# Solving for the biaxial strain in the (0001) plane at which CdSn3Se2S2 (R-3m) reaches a target density

The question is at which biaxial strain in the (0001) plane the density of CdSn3Se2S2 (R-3m) reaches 6.13 g/cm³. A tolerance of 0.01 g/cm³ is allowed. Calculations with LDA in CP2K 2026.2 answer it. Only the following settings can be computed: -1, -0.5, 0, +0.5 and +1 %.

We start at 0 %. The result is 6.11 g/cm³.

The value so far is too low. We know that stretching a crystal usually lowers its density. The next setting is therefore -1 %. It gives 6.16 g/cm³.

The linear estimate from the last two runs is about -0.40 %. We run the nearest setting, -0.5 %. The result is 6.14 g/cm³.

This is within the tolerance. The search ends.